### The elastic constant C13 of crystals that contain oxygen: looking for a match

Among 8 crystals that contain oxygen, we are looking for one whose elastic constant C13 is 165 GPa, to within 7 GPa. Each candidate is calculated in turn with PET-OMAD-S in UPET 0.3.1.

For each candidate, the volume per atom is already known from earlier calculations. The values are collected in the following table.

| candidate | structure | volume per atom (Å³) |
|---|---|---|
| GeO2 | rutile | 9.418 |
| Mg3ZnSn2O8 | R-3m | 11.352 |
| Ti3Mo3C2O4 | P-3m1 | 10.030 |
| Rb3TaO8 | I-42m | 16.517 |
| IrO2 | rutile | 10.524 |
| VBi2PO8 | I-4 | 12.160 |
| Ba2CuClO2 | R-3m | 24.489 |
| GeO2 | P4_12_12 | 14.822 |

For crystals that contain oxygen, earlier results point to an opposite trend: a larger volume per atom mostly means a lower elastic constant C13. That trend guides our choice.

First up is Rb3TaO8. Its elastic constant C13 is 20 GPa.

We are too low, which points to a crystal with a smaller volume per atom. With 9.418 Å³, GeO2 (rutile) fits, and it gives 165 GPa.

This crystal matches the target of 165 GPa, so the search ends after two runs.